This search looks for the biaxial strain in the (0001) plane that brings the density of InTe (P-6m2) to 5.77 g/cm³ within 0.01 g/cm³. All runs use PET-OMat-S+D3(BJ) in UPET. The available settings were limited to -1.5, -0.75, 0, +0.75 and +1.5 %.

A first run is made at 0 % and gives 5.72 g/cm³. So far the result is too low, and because stretching a crystal usually lowers its density, the search moves to −0.75 %. There the calculation gives 5.77 g/cm³. This is within the tolerance, and the search ends after two runs.